Consider 11 elemental crystals. Using MS2 in VASP, we calculate the elastic constant C11 candidate by candidate until one reaches 306 GPa within 20 GPa.

Earlier calculations give the mean nearest-neighbour distance of each candidate, as listed in the table below.

```
candidate  structure  mean nearest-neighbour distance (Å)
Nb               bcc                                2.863
V                bcc                                2.575
Na               bcc                                3.680
Te            P3_121                                2.869
Pd               fcc                                2.744
Au               fcc                                2.879
Pt               fcc                                2.761
W                bcc                                2.734
Mo               bcc                                2.725
Cu               fcc                                2.506
Au               bcc                                2.804
```

Earlier results for elemental crystals show that mean nearest-neighbour distance and elastic constant C11 mostly move in opposite directions, so that a larger mean nearest-neighbour distance tends to go with a smaller value of elastic constant C11. We use this to guide the choice among the candidates. Beginning with Pd, we find 231 GPa. We are below the target and therefore move to a smaller mean nearest-neighbour distance. For V, at 2.575 Å, we find 297 GPa. This is the crystal we were looking for, and it took two runs to find it.